Selecting from crystals that contain arsenic by minimum direct gap

The task is to find a crystal with a minimum direct gap of 3.00 eV, within 0.09 eV, among 8 crystals that contain arsenic. The minimum direct gap of each candidate is computed separately with G0W0@PBE in ABINIT. Structural relaxation was carried out separately, with r2SCAN, prior to these calculations. The candidates and their known mean atomic masses:

```
candidate  structure  mean atomic mass (u)
BAs         wurtzite                 42.87
Ga2InAsP2       P3m1                 65.19
Al3AsP2         P3m1                 36.30
Ga3AsP2         P3m1                 57.67
In3AsP2         P3m1                 80.22
InAgAsCl        P3m1                 83.27
AlGa2As2P       P3m1                 57.87
KMgAs         P4/nmm                 46.11
```

In earlier results for crystals that contain arsenic, crystals with a higher mean atomic mass mostly have a smaller minimum direct gap. This rule, which applies to crystals that contain arsenic, directs the search.

The first candidate is Ga3AsP2. Its minimum direct gap comes out as 1.77 eV.

The result is below target, so a lower mean atomic mass is called for. BAs has 42.87 u and comes out at 2.74 eV.

Linear estimate from the last two points: a mean atomic mass of about 38.90 u. The closest remaining candidate is Al3AsP2, at 36.30 u, which gives 3.16 eV.

Result: no crystal found. The target was 3.00 eV, and by the guiding rule the mean atomic mass of a suitable crystal should lie between 36.30 u and 42.87 u. None of the candidates not yet tried has mean atomic mass in this interval. The nearest value obtained was 3.16 eV, for Al3AsP2.